**Screening crystals of three elements for a target density**

This search looked for a crystal among 9 crystals of three elements whose density was 5.65 g/cm³ to within 0.20 g/cm³. Each candidate was calculated separately with SevenNet-l3i5 in SevenNet.

For each candidate, the mean atomic mass was known beforehand:

```
candidate           mean atomic mass (u)
ZrMoSe8 (P422)                     81.89
YAlO3 (Imma)                       32.78
GaInBi2 (P4_2/nmc)                150.63
VSnO4 (Cmmm)                       38.94
HfCo2Ge2 (I4/mmm)                  88.32
MgGeN2 (P3m1)                      31.24
MgZn3O4 (P3m1)                     35.56
NaBC (P6_3/mmc)                    15.27
MgV2O4 (spinel)                    27.17
```

Candidates were picked using a trend seen in earlier results for crystals of three elements, where those with a higher mean atomic mass mostly showed a higher density.

The first candidate was MgZn3O4, with a density of 4.77 g/cm³. Being too low, the value called for a crystal with a higher mean atomic mass. VSnO4, at 38.94 u, was chosen and gave 5.66 g/cm³. The tolerance was met with this crystal, and the search ended.